Screening crystals that contain tin for a target density of states near the Fermi level

The density of states near the Fermi level of 12 crystals that contain tin is calculated one by one with PBEsol (CP2K 2026.2) until one reaches 0.36 states/eV per atom within 0.02 states/eV per atom. Crystal structures were relaxed with rev-vdW-DF2 before these calculations. Mean atomic mass of each candidate, already known:

```
candidate           mean atomic mass (u)
Ge2Sn2Se3S3 (C2/m)                 71.58
ReSnS4 (P-6m2)                     72.19
TaSnPbC (P3m1)                    129.72
CuSn3O4 (P4mm)                     60.46
ReSnTe4 (P-6m2)                   135.89
Sn2Te2SeS (P3m1)                  100.61
ReSnSe2S2 (P3m1)                   87.83
CuGeSn2O4 (Cm)                     54.70
PtSnPbC (P3m1)                    133.25
TiSi3SnC3 (P3m1)                   35.86
WSnTe2S2 (P3m1)                   103.64
Si3SnPbC3 (P3m1)                   55.77
```

For crystals that contain tin, earlier results give a trend: where the mean atomic mass is higher, the density of states near the Fermi level is mostly higher. The choice of candidates follows this.

1. Run 1, ReSnTe4: density of states near the Fermi level 0.65 states/eV per atom.
2. Too high, so the search moves to a lower mean atomic mass. ReSnSe2S2, with 87.83 u, gives 0.51 states/eV per atom.
3. Estimate by straight line: mean atomic mass ≈ 36.34 u. Next TiSi3SnC3 (35.86 u): 0.36 states/eV per atom.

Accepted as the crystal looked for. Total: three runs.